We searched for the pressure that brought the lattice parameter a of Ni3Sn2S2 (R-3m) to 5.267 Å, to within 0.008 Å, using PBEsol calculations in VASP. Only a fixed set of settings was available for the simulations: 0, 2.5, 5 and 7.5 GPa.

At 0 GPa, the starting point, the result was 5.420 Å. The value so far was too high. Since pressure usually shortens the lattice parameters, the next run used 2.5 GPa, which gave 5.361 Å.

Drawing a straight line through the two latest results suggested about 6.5 GPa. The nearest setting, 7.5 GPa, gave 5.266 Å. This matched 5.267 Å closely enough, and the search was complete.